The aim was to find the thickness of a film with (110) faces at which the band gap of CdS (zinc blende) reached 1.54 eV, within 0.01 eV. This was answered with PBE+D3(BJ) calculations in GPAW. The crystal structures had been relaxed with PBE beforehand. Runs were possible only at the following settings: 6.3, 8.4, 10.5 and 12.6 Å.

The first run, at 12.6 Å, gave 1.46 eV. With the first run already at the end of the available settings and its result too low, only one side was left to search. The run at 8.4 Å followed and gave 1.64 eV.

The results at 8.4 Å and 12.6 Å bracketed the target. A run at 10.5 Å, between them, gave 1.53 eV. This was within the tolerance, and the search ended after three runs.